Solving for biaxial strain in its plane: the ionisation energy of ZrTiSnSe6 (single layer)

At which biaxial strain in its plane does the ionisation energy of ZrTiSnSe6 (single layer) reach 5.68 eV, within 0.02 eV? PBE calculations in GPAW 26.7.0 answer this. The calculations start from structures already relaxed with r2SCAN. The set of possible settings consists of -1.2, 0, +1.2 and +2.4 % and nothing in between.

The search begins at +1.2 %, which gives 5.80 eV. That is too high, and one run does not show which way to go, so we try 0 %. It gives 5.69 eV. The search ends at 0 %, where the value of 5.69 eV meets the target, after two runs.